The 12 crystals that contain silicon are searched for a mean nearest-neighbour distance of 1.7958 Å, within 0.0300 Å, by calculating one candidate at a time with PET-MAD-S 1.6 in UPET.

The candidates, with their known mean atomic mass:

| candidate | structure | mean atomic mass (u) |
|---|---|---|
| Pd3PtSi3Ge | Pm | 84 |
| Zr2HfTiSi4 | Pm | 65 |
| SiGe3Sn2N8 | C2 | 43 |
| NbSi2Ge2C | P3m1 | 51 |
| TaSi2C3 | P3m1 | 46 |
| NbTlSi2 | P6_3mc | 88 |
| TiPdSi2 | Pmc2_1 | 53 |
| HfSiO4 | I4_1/amd | 45 |
| Si5Ge3 | P-43m | 45 |
| Ge2SiN4 | Cc | 33 |
| NiPdSi2 | P2_1/m | 55 |
| TiTa2VSi8 | Cm | 57 |

Among crystals that contain silicon, those with a higher mean atomic mass have mostly had a larger mean nearest-neighbour distance in earlier results, and the choice of candidates follows this.

1. The search starts with NiPdSi2, whose mean nearest-neighbour distance comes out as 2.3315 Å.
2. Too high. Next is Ge2SiN4, whose mean atomic mass is lower at 33 u, giving 1.7772 Å.

This crystal meets the target 1.7958 Å within the tolerance and ends the search after two runs.